Strain normal to the plane of Ni2SiGe (Pmc2_1) as a function of biaxial strain in the (001) plane

The aim is to find the biaxial strain in the (001) plane at which the strain normal to the plane of Ni2SiGe (Pmc2_1) reaches 1.78 %, within 0.30 %. This is determined from PET-MAD-S 1.6 calculations in UPET. Only the following settings can be computed: -3, -1.5, +1.5 and +3 %.

At +1.5 %, the first calculation gives -1.62 %. The value so far is too low. Since a crystal that is stretched in a plane usually gets thinner across it, the next setting is -1.5 %, which gives 1.69 %. This meets the target within the tolerance. The search ends after two runs.